Selecting among crystals that contain selenium by band gap

Among 11 crystals that contain selenium, one with a band gap of 0.978 eV, within 0.040 eV, is sought. Calculations use r2SCAN+D4 in VASP, one candidate per run. The calculations used structures previously relaxed with PBE+D3(BJ).

Known mean atomic mass for all candidates is listed below.

```
candidate,structure,mean atomic mass (u)
Ga3In9TeSe6S5,P31m,84
InSbTe2Se,R3m,114
Ga2TeSe,P3m1,87
GaIn3TeSe2S,P31m,91
ZnSe,P6_222,72
Bi2Sb6Te6Se5S,Pm,117
InSb3Te3Se3,Cm,110
Ga2TeSe2,R3m,85
Ga3In9Te5Se6S,P31m,99
BiSe,P-3m1,144
In6TeSe4S,Cm,97
```

In earlier results for crystals that contain selenium, the mean atomic mass and the band gap mostly move in opposite directions. A candidate with a higher mean atomic mass is therefore expected to have a smaller band gap.

1. The first candidate is InSb3Te3Se3, with a band gap of 0.152 eV.
2. To raise the value, ZnSe (mean atomic mass 72 u, so lower) is tried: 1.297 eV.
3. Linear estimate: mean atomic mass near 83 u. The nearest remaining candidate, Ga3In9TeSe6S5 at 84 u, gives 0.995 eV.

This is close enough to 0.978 eV. The crystal sought has been found after three runs.